Which of these 10 crystals of space group Pmm2 has a density of 7.30 g/cm³, to within 0.30 g/cm³? To find out, we calculate the density for one candidate at a time, using PET-OMat-S in UPET.

For each candidate, the mean atomic mass is already available. The table below lists it.

| candidate | mean atomic mass (u) |
|---|---|
| Mn2Co2Ni3Pd | 63.78 |
| Al3Ru2W3 | 104.33 |
| TiMoN2 | 42.96 |
| CuAg2Sn | 99.50 |
| AlGa3As2P2 | 55.99 |
| Mg3Al2Pd3 | 55.77 |
| Fe2Ni5Pt | 75.03 |
| Al6Sb3As2P | 59.00 |
| Sn4Te2SeS | 105.13 |
| Ca2NbFeO6 | 32.49 |

When we choose among the candidates, a pattern from earlier results helps. In crystals of space group Pmm2, those with a higher mean atomic mass mostly also have a higher density.

The first candidate is Fe2Ni5Pt. Its density comes out as 10.63 g/cm³. To bring the value down, a crystal with a lower mean atomic mass is needed. TiMoN2, with a mean atomic mass of 42.96 u, gives 7.23 g/cm³. This lies close enough to 7.30 g/cm³, so the search ends with this crystal after two runs.